Exercise: adjusting the biaxial strain in the (0001) plane to set the in-plane stress of GaInSb2 (R3m)

Using VASP 6.6.1 with r2SCAN, we search for the biaxial strain in the (0001) plane at which the in-plane stress of GaInSb2 (R3m) equals -0.8 GPa within 0.2 GPa. The runs are restricted to -1.5, -0.75, +0.75 and +1.5 %, and no other settings can be used.

The first calculation is made at +1.5 % and gives 1.4 GPa.

The current value is too high, and more stretching needs more tensile stress. This points towards +0.75 %, where the result is 0.7 GPa.

From a straight line through the two most recent points, the target lies near -0.86 %. At -0.75 %, the nearest available setting, the result is -0.8 GPa.

The target of -0.8 GPa is met within the tolerance, and the search ends here.